Using PBEsol+SOC in the unnamed code, we look for the biaxial strain in the (110) plane at which KLaSn2O6 (P4/mmm) reaches a volume per atom of 13.697 Å³, allowing 0.030 Å³ either way. The available settings are -1, 0, +1 and +2 %, and no others can be run.

We start at 0 % and get 13.362 Å³.

The value so far is too low. Since stretching a crystal usually gives it more volume, the next setting to try is +2 %, and it gives 13.704 Å³.

With that, the result is inside the tolerance and no further runs are needed.

An interpolation between the runs puts exactly 13.697 Å³ at roughly +1.96 %.